Using SIESTA with LDA, the workflow calculates the net spin moment per atom of 9 crystals that contain iron one by one until it finds a value of 1.143 μB, within 0.050 μB. These calculations start from structures relaxed in a preceding step with PBEsol. Each candidate's density of states near the Fermi level has been calculated before, and the table below summarizes these results.

```json
[
  {"candidate": "FePtB", "structure": "Ima2", "DOS within 0.2 eV of the Fermi level (states/eV per atom)": 0.767},
  {"candidate": "Fe2CoPt", "structure": "Pmmm", "DOS within 0.2 eV of the Fermi level (states/eV per atom)": 1.159},
  {"candidate": "FePt", "structure": "I4_1/amd", "DOS within 0.2 eV of the Fermi level (states/eV per atom)": 0.916},
  {"candidate": "MnFe2Ni5", "structure": "C222", "DOS within 0.2 eV of the Fermi level (states/eV per atom)": 1.093},
  {"candidate": "SrHfFe2O6", "structure": "R32", "DOS within 0.2 eV of the Fermi level (states/eV per atom)": 0.414},
  {"candidate": "Fe3Co2", "structure": "Fmmm", "DOS within 0.2 eV of the Fermi level (states/eV per atom)": 1.321},
  {"candidate": "Ba2NbFeO6", "structure": "P4/mmm", "DOS within 0.2 eV of the Fermi level (states/eV per atom)": 0.263},
  {"candidate": "FeCoB", "structure": "Fmmm", "DOS within 0.2 eV of the Fermi level (states/eV per atom)": 0.912},
  {"candidate": "Fe3CoPt3", "structure": "Cm", "DOS within 0.2 eV of the Fermi level (states/eV per atom)": 1.044}
]
```

Since, among crystals that contain iron, the net spin moment per atom has mostly been larger where the density of states near the Fermi level is higher, the workflow takes this into account when choosing the next candidate.

1. Starting the search, Fe3Co2 is calculated first and gives 2.065 μB.
2. With the last result too high, FePtB is chosen next for its lower density of states near the Fermi level of 0.767 states/eV per atom. Its calculation gives 0.759 μB.
3. The linear estimate from the last two results is a density of states near the Fermi level of about 0.930 states/eV per atom. Among those left, FePt lies closest (0.916 states/eV per atom) and gives 1.601 μB.
4. From the last two points, a linear estimate suggests a density of states near the Fermi level of roughly 0.835 states/eV per atom. The candidate nearest to this is FeCoB, with 0.912 states/eV per atom, and its result is 0.871 μB.

No crystal found in the search reaches 1.143 μB, and the workflow therefore closes after four runs. Following the rule used to choose candidates, and in light of the values already computed, the density of states near the Fermi level of the wanted crystal is expected to lie between 0.912 states/eV per atom and 0.916 states/eV per atom. None of the untried candidates does, so the search ends with FeCoB's 0.871 μB as the closest result.